Which biaxial strain in the (10-10) plane gives Nb3Co3SiGe2 (P-62m) a density of 8.656 g/cm³, within 0.010 g/cm³? This is found by calculation, with PBEsol in VASP 6.6.1. Calculations are limited to -3, -2, -1 and 0 %.

At 0 %, the first calculation gives 8.561 g/cm³.

−1 % is tried next because the value so far is too low and stretching a crystal usually lowers its density. The result is 8.652 g/cm³.

The result is within the tolerance. The search is complete after two runs.